**Matching a wanted band gap among crystals of space group C2/c**

Using PBEsol in Quantum ESPRESSO, we calculate the band gap of 9 crystals of space group C2/c one by one until one reaches 3.482 eV within 0.200 eV.

The mean nearest-neighbour distance of each candidate is known from earlier calculations:

```
candidate  mean nearest-neighbour distance (Å)
LaNbSe4                                   2.59
Al2Ge2O7                                  1.75
VAg3O4                                    1.90
Li2PbO3                                   2.15
SrC2S2N2                                  1.52
Nb2O5                                     1.86
CaVCl5                                    2.39
CaZnSi2O6                                 1.74
Zr3HfO8                                   2.07
```

The choice is guided by earlier results for crystals of space group C2/c: there, a larger mean nearest-neighbour distance mostly means a smaller band gap.

1. We start with CaZnSi2O6. Its band gap comes out as 4.168 eV.
2. Too high. We move to a larger mean nearest-neighbour distance and take Nb2O5 (1.86 Å), which gives 2.595 eV.
3. A linear estimate from the last two results places the target near a mean nearest-neighbour distance of 1.79 Å. The closest remaining candidate is Al2Ge2O7, at 1.75 Å, which gives 3.536 eV.

With the target, 3.482 eV, met, this is the crystal sought. The search ends after three runs.